We want the biaxial strain in the (110) plane at which CaLaAlO4 (I4mm) has a density of 5.00 g/cm³. A tolerance of 0.01 g/cm³ is allowed. The runs use MACE-MPA-0 in MACE. The available settings are 0, +1, +2 and +3 %. No other values can be run.

Starting at 0 % gives 5.21 g/cm³.

We try +1 % next, because the value is too high and stretching a crystal usually lowers its density. The run gives 5.14 g/cm³.

The last two runs define a straight line. It meets the target at roughly +3.0 %. At +3 %, the nearest setting, we get 5.00 g/cm³.

Close enough. The search stops after three runs.